Which of these 8 crystals of space group Pm-3m that contain phosphorus has a longitudinal speed of sound of 6.90 km/s, within 0.10 km/s? The longitudinal speed of sound is calculated with PBEsol in VASP, one candidate at a time.

The table below lists the mean nearest-neighbour distance of each candidate, taken from earlier calculations.

| candidate | mean nearest-neighbour distance (Å) |
|---|---|
| Al4P3N | 2.425 |
| Sc4SbP3 | 2.705 |
| La4PSe3 | 3.002 |
| Sr3PCl3 | 2.979 |
| Lu3InP | 2.725 |
| Ba3PN | 2.904 |
| Y3InP4 | 2.800 |
| Y4SbP3 | 2.874 |

Among crystals of space group Pm-3m that contain phosphorus, a larger mean nearest-neighbour distance has mostly gone with a lower longitudinal speed of sound in earlier results. That is a useful guide for picking the next candidate.

The search starts with Ba3PN, which gives 4.03 km/s.

Too low. Moving to a smaller mean nearest-neighbour distance, the next choice is Al4P3N (2.425 Å), which yields 8.41 km/s.

Too high. Moving to a larger mean nearest-neighbour distance, the next choice is Sc4SbP3 (2.705 Å), which yields 6.39 km/s.

After three runs, the search ends without a match. The results so far and the rule that guided the search point to a mean nearest-neighbour distance between 2.425 Å and 2.705 Å, but none of the untried candidates falls in that range. The closest result was that of Sc4SbP3, at 6.39 km/s.